Which of the crystals that contain aluminium has the wanted minimum direct gap

The aim is to find, among 13 crystals that contain aluminium, one with a minimum direct gap of 1.783 eV, within a tolerance of 0.100 eV. The calculations use r2SCAN in VASP 6.6.1 and are done one candidate at a time. The volume per atom of each candidate is known from earlier calculations and is listed below.

```
candidate   structure  volume per atom (Å³)
Zn2Al3InO8       R-3m                  10.2
YScAlN3          Amm2                  12.1
Al4SbAs3         P3m1                  24.5
Al2Ga3InP6         Cm                  21.2
AlGa3Sb4        P-43m                  29.0
Al4SbAs3          R3m                  24.4
AlGaIn2Sb4      P-4m2                  32.1
MgZnAl4O8       F-43m                   9.4
Al3InN4          P3m1                  11.6
Al2CO            R-3m                   9.9
AlGa2InAs4      P-4m2                  24.1
Al5BP3N3           Cm                  13.9
YSc2AlN4         Pmm2                  11.6
```

Earlier results for crystals that contain aluminium show that those with a larger volume per atom mostly have a smaller minimum direct gap. This guides the choice of the next candidate. We start with Al4SbAs3 (P3m1). Its minimum direct gap is 1.030 eV. Since the value falls short of the target, Al2Ga3InP6 was taken next because of its smaller volume per atom of 21.2 Å³. The result is 1.719 eV. So this is the crystal that was looked for, and no further candidates need to be checked.